Which of 9 crystals of space group P3m1 reaches a maximum zone-centre phonon frequency without LO shift of 741 cm⁻¹, within 20 cm⁻¹? Each candidate is calculated in turn with LDA in VASP. The table below lists the volume per atom of every candidate, taken from earlier calculations.

```
candidate  volume per atom (Å³)
MgZn2Se3                 22.894
Mg2TeS                   26.769
GaInAsN                  18.005
ZrMoCN                   10.733
Si7PbC8                  11.046
MgZn2O3                  11.449
Cd2SeS                   25.700
MgZn2S3                  19.708
TiSiC2                   11.279
```

Among crystals of space group P3m1, a larger volume per atom has mostly come with a lower maximum zone-centre phonon frequency without LO shift in earlier results, which guides the selection. The calculation for Si7PbC8, taken first, yields 949 cm⁻¹. Too high. Moving to a larger volume per atom, the next candidate is GaInAsN (18.005 Å³), which gives 483 cm⁻¹. Since the result is too low, TiSiC2 is taken next, with its smaller volume per atom of 11.279 Å³. It gives 728 cm⁻¹. After three runs, TiSiC2 gives 728 cm⁻¹ and so meets the target.